**Selecting from crystals that contain tin by effective hole mass**

One at a time, 13 crystals that contain tin are calculated with GLLB-SC in GPAW until one has an effective hole mass of 1.219 mₑ, within 0.060 mₑ. Relaxation of the structures was done separately, with r2SCAN.

Known values of band gap from earlier calculations:

| candidate | structure | band gap (eV) |
|---|---|---|
| Sn4Se3S5 | R3m | 1.5 |
| SnS2 | I-42d | 3.6 |
| SnPbI2F2 | P4mm | 3.2 |
| Si9Sn | I-4 | 1.0 |
| ZrSnTeS3 | P1 | 1.8 |
| Ge2SnS3 | Cm | 0.5 |
| ZrHfSn2S8 | C2/m | 1.3 |
| SnPbCl2F2 | P4mm | 4.4 |
| Ti2SiSnO8 | Pmmm | 3.3 |
| Si4GeSn | C222_1 | 0.8 |
| SnPbBr2F2 | P4mm | 3.7 |
| Si7SnC8 | P3m1 | 1.8 |
| SnBrCl | Cmmm | 2.8 |

In earlier results for crystals that contain tin, band gap and effective hole mass mostly rise together, a larger band gap coming with a larger effective hole mass. The next candidate is chosen accordingly.

The first candidate is Ti2SiSnO8, with an effective hole mass of 3.276 mₑ. This is above the target. A candidate with a smaller band gap should help, and Ge2SnS3 has one, at 0.5 eV. Its result is 0.496 mₑ. A linear estimate from the last two results points to a band gap of about 1.2 eV. The nearest remaining candidate is ZrHfSn2S8, at 1.3 eV, which gives 0.792 mₑ. A straight line through the last two results puts the target at a band gap of about 2.5 eV. Of the crystals left, SnBrCl comes nearest (2.8 eV), and it gives 0.717 mₑ. Against the rule of thumb, SnBrCl moved the result away from the target. The band gap alone does not decide, and the search continues. To bring the value up, we take SnPbI2F2, a crystal with a larger band gap of 3.2 eV. The result is 1.169 mₑ. The search therefore ends here with the crystal sought.